Runs with r2SCAN in VASP determine the strain along [100] under uniaxial stress at which Zn5Te2Se2S (Imm2) has a band gap of 1.46 eV, within 0.01 eV. Only the settings -2.4, -1.6, -0.8 and 0 % are available for this search.

A first run at 0 % returns 1.55 eV. The first result, from a setting at the end of the range, lies above the target. The remaining settings all lie on one side, and the search picks −0.8 % from them. This run returns 1.51 eV.

By a linear estimate from the last two runs, the target lies at about −1.80 %. At the nearest setting, −1.6 %, the result is 1.47 eV. The value falls within the tolerance of the target, which ends the search.

The table below lists every run described above, in the order of execution.

| strain (%) | band gap (eV) |
|---|---|
| 0 | 1.55 |
| −0.8 | 1.51 |
| −1.6 | 1.47 |